**Finding the biaxial strain in the (110) plane that gives GeO2 (rutile) a chosen band gap**

At which biaxial strain in the (110) plane does the band gap of GeO2 (rutile) come to 1.315 eV, within 0.020 eV? This is answered with calculations using PBEsol in Quantum ESPRESSO. At settings other than 0, +0.5, +1 and +1.5 %, no runs could be done.

Starting at 0 % gives a value of 1.574 eV. With the first run at the limit of the range and its value too high, only the settings on the far side were left to try. +1 % came next and gave 1.325 eV. The result lies close enough to 1.315 eV to count as a match, and the search stopped here.